## On the thickness of a film with (110) faces required for a given density of states near the Fermi level of RuSi (CsCl type)

The question considered here is which thickness of a film with (110) faces gives RuSi (CsCl type) a density of states near the Fermi level of 0.36 states/eV per atom, to within 0.02 states/eV per atom. It is answered with PBEsol calculations carried out in the unnamed plane-wave code. The set of settings at which calculations were possible is limited to 4.1, 6.2, 8.2 and 10.3 Å.

At 4.1 Å, the initial run yields 0.79 states/eV per atom. A value that is too high at an extreme setting leaves only one direction open. Accordingly, 6.2 Å was examined next, and it gave 0.53 states/eV per atom. The last step moved the value in the right direction but not far enough, so the next calculation goes further, to 10.3 Å. It gives 0.36 states/eV per atom. This meets the target: at 10.3 Å, the value is 0.36 states/eV per atom.

The runs described above are collected in the following table, in the order in which they were carried out.

```
thickness (Å)  DOS within 0.2 eV of the Fermi level (states/eV per atom)
4.1                                                                 0.79
6.2                                                                 0.53
10.3                                                                0.36
```